Search for a target formation energy among crystals that contain bismuth

The formation energy of 15 crystals that contain bismuth is calculated one candidate at a time, with PBE in VASP 6.6.1, until one comes within 0.100 eV/atom of -2.225 eV/atom. The following table gives the known mean atomic mass of every candidate.

```
candidate            mean atomic mass (u)
AuBi2 (P6/mmm)                      205.0
VBi2PO8 (I-4)                        52.3
MgScBiSb (P4/nmm)                   100.0
Fe2Cu9Bi2Sb (Amm2)                   87.4
BiSbTe2Se (Cm)                      133.0
Ge2BiSbTe4Se (Cm)                   118.4
Hg2BiI (R3m)                        184.3
LaAl2BiO6 (I-42m)                    49.8
BiSbO4 (Cmmm)                        65.8
SnBiSbS4 (I-4m2)                     82.5
BaSrBi (Imm2)                       144.6
Sr2Zr2Bi3Cl3 (Amm2)                 109.1
InBi2N3 (P-3m1)                      95.8
Li2BiAsF12 (P-1)                     32.9
GaCu6Bi (Pmm2)                       82.5
```

Previous results for crystals that contain bismuth show mean atomic mass and formation energy rising together in most cases, those with a higher mean atomic mass having a higher formation energy. This was used to direct the search.

1. BiSbO4 is calculated first and gives -1.272 eV/atom.
2. To lower the result, a candidate with a lower mean atomic mass is selected: Li2BiAsF12 (32.9 u), giving -2.268 eV/atom.

Its value lies within the tolerance, and it is thus the crystal sought.